To find the biaxial strain in the (001) plane that brings the in-plane stress of SiC (I-4m2) to -2.6 GPa within 0.6 GPa, runs with Tersoff in LAMMPS 22 Jul 2025 are made at several settings. Runs could be performed at -2, -1, +1 and +2 % and at no other settings.

At +1 %, the first run yields 2.9 GPa.

Here the value was too high, and more stretching needs more tensile stress. The next setting chosen on that basis was -2 %, giving -6.0 GPa.

By a linear estimate from the last two runs, the target lies at about -0.9 %. At -1 %, the nearest setting available, the value is -3.0 GPa.

Since this is within the tolerance of the target value, the search was complete after three runs.